Calculations with DD-r2SCANH in VASP 6.6.1 are carried out at several values of the pressure until the minimum direct gap of H2C3S2 (P2_1/c) lies within 0.1 eV of 2.6 eV. The crystal structures had previously been relaxed with r2SCAN+D3(BJ). Only the settings 0, 2, 4, 6 and 8 GPa may be used for the runs.

The first calculation, at 8 GPa, yields 1.9 eV.

The search began at the end of the range. That first value was too low. So the remaining settings all lie on one side. Next comes 6 GPa, which gives 2.1 eV.

The last step went the right way but not far enough, so the next run is at 2 GPa, further on. It gives 2.6 eV.

That result lies within the tolerance, and the search is complete.

The complete sequence of runs is tabulated below.

| pressure (GPa) | minimum direct gap (eV) |
|---|---|
| 8 | 1.9 |
| 6 | 2.1 |
| 2 | 2.6 |